## Biaxial strain in the (001) plane and the volume per atom of Y2Tl2S3O (Pm): locating a target value

Exercise: at which biaxial strain in the (001) plane does the volume per atom of Y2Tl2S3O (Pm) reach 23.4 Å³, within 0.1 Å³? We answer this with calculations using PBEsol in VASP. The allowed settings are -2, -1, 0, +1 and +2 %. We cannot run a calculation at any other setting.

We start at 0 %. The result is 23.6 Å³. The value so far is too high. We know that stretching a crystal usually gives it more volume. So the next setting is −2 %, on the side this points to. It gives 23.0 Å³. Draw a straight line through the last two results. It meets the target near −0.7 %. We run at −1 %, the closest setting. The result is 23.3 Å³. This meets the target of 23.4 Å³ within the tolerance. The search took three runs.